Controlling the mean nearest-neighbour distance of Sc5Al2P7 (C2/m) by biaxial strain in the (010) plane

The question is at which biaxial strain in the (010) plane the mean nearest-neighbour distance of Sc5Al2P7 (C2/m) reaches 2.5784 Å, within 0.0020 Å. Calculations with vdW-DF-cx in SIESTA answer it. Calculations are available only at -2, -1, 0, +1 and +2 %, so the answer must be chosen from these settings.

At +2 %, the starting point, the result is 2.5842 Å.

Because stretching a crystal usually moves its atoms apart, a value that is too high calls for a move to +1 %. That setting gives 2.5786 Å. The target of 2.5784 Å is thereby reached within the tolerance, after two runs in total.